The aim is a crystal with a density of states near the Fermi level of 0.639 states/eV per atom, within 0.020 states/eV per atom, chosen from 11 crystals that contain cobalt. Candidates are calculated one by one with LDA in GPAW 26.7.0. These values rest on structures that had already been relaxed, using r2SCAN rather than the present method.

What I have to start with is the mean atomic mass of each candidate, listed below.

```
candidate	structure	mean atomic mass (u)
CoCu2Sn	Heusler	76
CoNi2Ir3Si3	P3m1	93
TiAl3Co3W	R-3m	61
AlCo	CsCl type	43
LaCoO3	R-3c	49
Mg2Co3Ni3C2	P-4m2	43
CrCo2Ge	Heusler	61
TiCo6Mo	P-6m2	62
CoNiRuSi6	P3m1	43
Ti2Co3PtSi2	Pm	65
Co6NiIr	P-6m2	76
```

Within crystals that contain cobalt, earlier results point to a trend: the mean atomic mass and the density of states near the Fermi level mostly increase together. I choose the next candidate with this in mind.

Starting with AlCo, I get 0.435 states/eV per atom. Too low, then. I move to TiAl3Co3W, whose mean atomic mass is higher at 61 u, and get 0.802 states/eV per atom. A straight line through the last two results puts the target at a mean atomic mass of about 53 u. Of the crystals left, LaCoO3 comes nearest, at 49 u, and it gives 0.649 states/eV per atom. That is within the tolerance, so this is the crystal I was looking for.